### Selecting one of the crystals that contain gallium by its density of states near the Fermi level

The aim is to find, among 12 crystals that contain gallium, one whose density of states near the Fermi level is 0.342 states/eV per atom within 0.010 states/eV per atom. Candidates are done one at a time, with r2SCAN+D3(BJ) in VASP. For each candidate, the volume per atom is already known from earlier calculations. The values follow.

```
candidate   structure  volume per atom (Å³)
GaBSbN          P-6m2                  18.9
NaGaS2          P-6m2                  24.3
GaB3P2N2           Cm                  12.2
GaInSe2        P4/mmm                  22.6
GaIn2Se2S2       P3m1                  25.5
GaIn2SeS3        P3m1                  24.7
GaInTe2        P4/mmm                  27.4
GaAgSeS           R3m                  20.3
ZnGa2GeO6       P-6m2                  10.7
Ga2CdSiO6       P-6m2                  11.5
GaSb            I-4m2                  22.9
Ga3SbTe6          R3m                  28.2
```

For crystals that contain gallium, earlier results link volume per atom and density of states near the Fermi level. A larger volume per atom usually comes with a higher density of states near the Fermi level. The next candidate is chosen on this basis.

GaIn2Se2S2 goes first and gives 0.430 states/eV per atom. The value is too high. So the next pick is GaSb, whose volume per atom is smaller, at 22.9 Å³. It gives 0.346 states/eV per atom. This crystal matches the target. The search ends after two runs.